The workflow varies the biaxial strain in the (0001) plane for Si6SnC (R3m). It stops when the calculated mean nearest-neighbour distance is within 0.0007 Å of 2.1804 Å. All runs use PBE in GPAW. The available settings are limited to 0, +0.5, +1 and +1.5 %.

A first calculation is made at +1.5 %. It returns 2.1938 Å. The current value is too high. It is known that stretching a crystal usually moves its atoms apart. The search therefore moves to +1 %, which gives 2.1893 Å. The linear estimate through the two latest points is +0.01 %. Rounded to an available setting, this is 0 %. The calculation there gives 2.1801 Å. This meets the tolerance. The workflow ends the search.

The table below lists all runs described above, in the order in which they were made.

```
strain (%)  mean nearest-neighbour distance (Å)
1.5                                      2.1938
1                                        2.1893
0                                        2.1801
```